Using MACE-MPA-0 in MACE 0.3.16, we searched for the biaxial strain in the (10-10) plane at which the density of Si3Ge3N8 (R3) equalled 4.542 g/cm³ within 0.010 g/cm³. The available settings were -1.2, 0, +1.2 and +2.4 %, and no calculations were made between or beyond them.

We began at 0 % and obtained 4.580 g/cm³. At this stage the value was too high. It is known that stretching a crystal usually lowers its density. The search therefore continued with +2.4 %, and the result was 4.438 g/cm³.

According to a straight line through the two latest points, the target lay near +0.6 %. A run at +1.2 %, as close to this as possible, gave 4.508 g/cm³. Between 0 % and +1.2 % there were no further settings to try. The target, 4.542 g/cm³, lay between their results, and both missed it by more than the tolerance. The closest result was 4.508 g/cm³, from +1.2 %. A linear interpolation reached the target at about +0.6 %.